For Sc2GaInO6 (R3), we want the biaxial strain in the (10-10) plane at which its mean nearest-neighbour distance equals 2.024 Å within 0.001 Å. Runs with PBE in Quantum ESPRESSO settle this. Calculations were possible only at -2.25, -1.5, -0.75 and 0 %.

The search begins at 0 %, with a result of 2.038 Å. The value so far is too high. Since stretching a crystal usually moves its atoms apart, the next setting should lie on the side that corrects this, so we try -0.75 %, which gives 2.031 Å.

Drawing a straight line through the last two results, we expect the target at about -1.50 %. The nearest setting we can use is -1.5 %. It gives 2.024 Å. With this result inside the tolerance, we can stop the search.